**Finding the biaxial strain in the (100) plane that gives Hf2S3O (P2_1) a target mean nearest-neighbour distance**

At what biaxial strain in the (100) plane does Hf2S3O (P2_1) reach a mean nearest-neighbour distance of 2.2927 Å, to within 0.0004 Å? Calculations with PBE in GPAW 26.7.0 can settle this. The settings available are -2.4, -1.6, -0.8 and 0 %. No other values can be run.

I started at -2.4 %, which gives 2.2898 Å.
The value so far is too low. Since stretching a crystal usually moves its atoms apart, the next setting to try is -1.6 %, and that gives 2.2926 Å.
That meets the target within the tolerance, and the search ends here.